Which of 11 crystals that contain lutetium has a band gap of 5.9 eV, within 0.2 eV? The band gap is calculated with r2SCAN in GPAW 26.7.0, one candidate at a time. Prior to these calculations, all structures were relaxed using PBE. The following table gives the mean atomic mass, already known, for every candidate.

| candidate | mean atomic mass (u) |
|---|---|
| LuAl6Cu6 (Immm) | 55.2 |
| LuAlBi2O6 (R3) | 71.6 |
| LuGa5Co (P4/mmm) | 83.2 |
| LuYO3 (P3m1) | 62.4 |
| La2LuYO6 (P3m1) | 63.8 |
| RbLuS2 (R-3m) | 81.1 |
| CsLuS2 (R-3m) | 93.0 |
| LuInO3 (R32) | 67.6 |
| LaLuO3 (P3m1) | 72.4 |
| LuYAl2O6 (R32) | 41.4 |
| LaLuTa2O8 (P2) | 67.0 |

Among crystals that contain lutetium, those with a higher mean atomic mass have mostly been found to have a smaller band gap. The choice is guided accordingly. The search is begun with La2LuYO6, for which 4.5 eV is obtained. As the value lies below the target, LuAl6Cu6 is selected, having a lower mean atomic mass of 55.2 u. It gives 0.0 eV. The result for LuAl6Cu6 moved away from the target, contrary to the rule of thumb, so the mean atomic mass is evidently not the only factor. The search is continued. Since the result is too low, a lower mean atomic mass is required. The candidate LuYAl2O6 (41.4 u) gives 5.9 eV. The crystal looked for is thus identified, its result matching the target of 5.9 eV.